The question is at which strain along [0001] under uniaxial stress the minimum direct gap of Ge3N4 (P6_3/m) comes to 1.609 eV, within 0.009 eV. It is settled by PBE calculations run in SIESTA. We can run at -1.5, 0, +1.5 and +3 %, nothing in between.

The first run, at 0 %, gives 1.579 eV.

The result lies below the target, so a second run at -1.5 % is needed to find the direction. It gives 1.613 eV.

Target reached within the tolerance after two runs, so no further runs are needed.